Which of these 11 crystals that contain cadmium has a Young's modulus of 52.8 GPa? We accept anything within 2.0 GPa and check candidates one by one with PET-MAD-S 1.6+D3(BJ) calculations in UPET. Here is the mean nearest-neighbour distance for each candidate, known from earlier calculations:

| candidate | structure | mean nearest-neighbour distance (Å) |
|---|---|---|
| CdCu4HgSn2Te8 | Amm2 | 2.629 |
| Be3CdSeS3 | P3m1 | 2.140 |
| Cd2Cu3AgGe2Te8 | C2 | 2.607 |
| CdSiAs2 | I-42d | 2.424 |
| Cd2Hg2Te3Se | Cm | 2.745 |
| AlCd2AgTe4 | I-42m | 2.689 |
| Mg3CdSeS3 | P3m1 | 2.459 |
| Zn2Cd3Se2S3 | R3m | 2.451 |
| Mg3CdSe2S2 | Cm | 2.480 |
| Zn2Cd2TeSe2S | P3 | 2.481 |
| Zn3CdBr2Cl6 | P3m1 | 2.534 |

For crystals that contain cadmium, earlier results suggest that a larger mean nearest-neighbour distance mostly goes with a lower Young's modulus. That tells us which candidate to try.

We start with CdSiAs2, and its Young's modulus comes out as 87.7 GPa. Too high. AlCd2AgTe4, whose mean nearest-neighbour distance is 2.689 Å, is larger in mean nearest-neighbour distance and gives 37.1 GPa. If we draw a straight line through the last two points, the target sits near a mean nearest-neighbour distance of 2.607 Å. The nearest remaining candidate is Cd2Cu3AgGe2Te8, at 2.607 Å, which gives 48.0 GPa. A straight line through the last two results puts the target at a mean nearest-neighbour distance of about 2.571 Å. Of the crystals left, Zn3CdBr2Cl6 comes closest with 2.534 Å, and it gives 32.2 GPa. With Zn3CdBr2Cl6 we actually got further from the target, which the rule of thumb didn't predict. Clearly the mean nearest-neighbour distance doesn't decide everything. With the value below the target, Zn2Cd3Se2S3 is tried next for its smaller mean nearest-neighbour distance of 2.451 Å. The result is 52.5 GPa. This result is close enough to 52.8 GPa, which makes it the crystal we were after.